**Crystals that contain gallium: a search by band gap**

Among 15 crystals that contain gallium, which one has a band gap of 1.644 eV, within 0.100 eV? Calculations with WC in FLEUR check one candidate at a time. The geometries used here were relaxed with another method, PBEsol.

Known values of the mean atomic mass for all candidates:

```
candidate	structure	mean atomic mass (u)
AlGa2P3	P3m1	43.23
Al5GaN6	P3m1	24.06
YScGaN3	P3m1	40.93
SrLaGaO4	I4mm	51.46
Sc2GaAs2P	P-6m2	56.74
GaInO3	R32	46.51
Al2GaInP4	R3m	45.30
Al2GaSb3	I-4m2	81.49
GaInSbAs	P3m1	95.31
Ga2Ru	P4/mmm	80.17
Mn3Ga	Fm-3m	58.63
Sc3GaO6	R3	30.06
GaAlN2	P4/mmm	31.18
LuGa2InO6	P-3m1	52.52
Ga4Ge2SeS	I-4	66.90
```

We choose by mean atomic mass. For crystals that contain gallium, a higher mean atomic mass has mostly gone with a smaller band gap.

The calculation for Ga4Ge2SeS comes first. It gives a band gap of 0.371 eV.

This is too low, so we need a lower mean atomic mass. GaInO3 has 46.51 u. Its result is 1.649 eV.

This is the crystal we were looking for.